# Which of the crystals of two elements has the wanted maximum zone-centre phonon frequency without LO shift

Using SIESTA 5.4.2 with LDA, the maximum zone-centre phonon frequency without LO shift is calculated for one of 11 crystals of two elements after another, until one comes within 20.0 cm⁻¹ of 230.8 cm⁻¹. From earlier calculations, the candidates have the following values of volume per atom.

| candidate | volume per atom (Å³) |
|---|---|
| TaTe2 (R-3m) | 25.671 |
| Al3Au (Cu3Au type) | 15.770 |
| BSb (P3m1) | 17.789 |
| Cu2O (antifluorite) | 10.445 |
| Mg2Cu (antifluorite) | 19.251 |
| BN (Fmm2) | 8.584 |
| Al3Cu2 (P-3m1) | 14.199 |
| In2Cd (antifluorite) | 25.546 |
| Ta2N (CdI2 type) | 12.929 |
| NiAs2 (fluorite) | 16.015 |
| CdTe (rock salt) | 26.562 |

Among crystals of two elements, a larger volume per atom has mostly gone with a lower maximum zone-centre phonon frequency without LO shift in earlier results. That is a useful guide for picking the next candidate. The search starts with BSb, which gives 573.5 cm⁻¹. Too high. Moving to a larger volume per atom, the next choice is In2Cd (25.546 Å³), which yields 129.8 cm⁻¹. To bring the value up, a crystal with a smaller volume per atom is needed. Mg2Cu, with a volume per atom of 19.251 Å³, gives 241.0 cm⁻¹. The result falls within the tolerance, so this crystal is the answer and no more candidates need checking.